Using LDA (VWN) in FLEUR MaX-R8.1, we searched for the biaxial strain in the (001) plane giving a minimum direct gap of 0.81 eV for HgI2 (P4_2/nmc), to within 0.01 eV. All structures had first been relaxed with PBE+D3(BJ). The search was limited to the settings for which runs were possible, namely -2.4, -1.2, 0, +1.2 and +2.4 %.

We started at -1.2 %, which gave 0.90 eV. The value was above the target, and the direction was not yet known, so we tried +1.2 % next. This gave 0.84 eV.

A linear estimate from the last two runs put the target near +2.4 %, so we ran at +2.4 %, the closest setting available. It gave 0.80 eV. This met the target of 0.81 eV within the tolerance after three runs in total.